We vary the share of W replaced by Mo for WSeS (single layer). The goal is a mean nearest-neighbour distance of 2.4487 Å, within 0.0007 Å. The calculations use PET-OMat-S+D3(BJ) in UPET 0.3.1. Settings in between cannot be run. The allowed settings are 0, 33.3, 66.7 and 100 %.

We start at 0 %. The result is 2.4553 Å. The first run was made at an extreme setting. Its result was too high. That leaves only the settings on one side. The next choice is 33.3 %, which gives 2.4503 Å.

The last step went the right way but not far enough. So we go further, to 100 %. It gives 2.4458 Å. Draw a straight line through the last two results. It meets the target near 57 %. The closest setting we can use is 66.7 %, which gives 2.4469 Å. The search ends without a match. The results for 33.3 % and 66.7 % lie on either side of 2.4487 Å. Both miss the tolerance. We report 33.3 %, with 2.4503 Å, as the closest. Between the two results, a straight line reaches 2.4487 Å at about 49 %.